## Finding the share of Se replaced by S at which Ge2SnPbSe4 (Pm) reaches a target band gap

At which share of Se replaced by S does the band gap of Ge2SnPbSe4 (Pm) reach 1.163 eV, within 0.020 eV? We answer this with HSE06@PBE calculations in GPAW. The structures used here come from an earlier relaxation with rVV10. The available settings are 0, 25, 50, 87.5 and 100 %. Runs at any other setting are not possible.

Our first calculation is at 87.5 %. It yields 1.512 eV. We are above the target. To find the direction, we also run at 25 %. This gives 1.249 eV. The linear estimate from the last two runs is about 5 %. The closest setting we can use is 0 %. There the result is 1.172 eV. It is within the tolerance. So three runs were enough to reach the target.